Finding the biaxial strain in the (11-20) plane that gives Ta2Nb3MoC6 (P3m1) a target density

Which biaxial strain in the (11-20) plane gives Ta2Nb3MoC6 (P3m1) a density of 10.00 g/cm³, to within 0.02 g/cm³? Runs with PET-OMat-S in UPET settle the question. Only the settings -3, -2, -1 and 0 % are available for runs.

A first calculation at −3 % gives 10.35 g/cm³. So far the result is too high. We know that stretching a crystal usually lowers its density. This tells us which side to search, and the next run uses −2 %, which gives 10.23 g/cm³. From a linear estimate, the target lies at about −0.1 %. You run the nearest setting, 0 %, which gives 9.99 g/cm³. The value is within the tolerance, and the search ends after three runs.